Our aim is to find the pressure at which Rh (fcc) has a density of 12.65 g/cm³, within 0.04 g/cm³. To this end we carry out a series of r2SCAN calculations in VASP 6.6.1. Here the choice is limited: a run can be performed at 0, 5, 10, 15 and 20 GPa, and at no other setting.

Our first run is made at 10 GPa and returns 12.82 g/cm³. So far the result is too high. Physics tells us that pressure raises the density, and following that hint we move to 0 GPa, where the value comes out at 12.41 g/cm³. A straight line through the last two runs reaches the target at about 5.9 GPa. The nearest available setting is 5 GPa, which gives 12.62 g/cm³. That falls within the tolerance, so no further runs are needed, and the search is complete after three runs.

The table below collects all of the runs just described, listed in the order in which they were carried out.

| pressure (GPa) | density (g/cm³) |
|---|---|
| 10 | 12.82 |
| 0 | 12.41 |
| 5 | 12.62 |